For K3Sb (P6_3/mmc), we look for the thickness of a film with (0001) faces that brings the electron affinity to 1.87 eV, within 0.01 eV. The runs are done with PBEsol in GPAW. Runs can only be done at 5.3, 10.7, 16 and 21.4 Å. Nothing in between is available.

At 5.3 Å, the first calculation yields 1.76 eV. Run 1 was at an end of the available range. The value was too low. The search continues on the one remaining side. Setting 10.7 Å gives 1.83 eV. Not far enough yet, so the search moves on to 21.4 Å, which gives 1.90 eV. Between 10.7 Å and 21.4 Å the value crosses the target, so 16 Å is tried next, giving 1.87 eV. That is close enough to the target of 1.87 eV, so the search stops here after four runs.